**How the biaxial strain in the (001) plane controls the volume per atom of Ag3Ir3W4Mo2 (Pm)**

Using PBEsol in VASP, we look for the biaxial strain in the (001) plane that brings the volume per atom of Ag3Ir3W4Mo2 (Pm) to 14.83 Å³, within 0.02 Å³. Keep in mind, though, that runs are possible at -3, -2, -1 and 0 % and nowhere in between.

Our opening run at 0 % yields 15.15 Å³. The value so far is too high, and since stretching a crystal usually gives it more volume, the next setting to try is -2 %, which gives 14.83 Å³. That is close enough, and with two runs made the search is finished.